For HfCo2Si2 (I4/mmm), we search for the biaxial strain in the (001) plane that brings the volume per atom to 12.61 Å³, allowing a deviation of 0.04 Å³. All runs use PBE in VASP. Only the following settings are available for runs: -4.5, -3, -1.5 and 0 %.

A first calculation at −1.5 % yields 13.09 Å³. At this stage the value is too high. Physics helps with the next step: stretching a crystal usually gives it more volume. We therefore choose −3 %, which gives 12.84 Å³. If the value changes linearly, the target lies at about −4.4 %. So we take −4.5 %, the nearest setting, and find 12.60 Å³. The value falls within the tolerance, so no further runs are needed. In all, the search took three runs.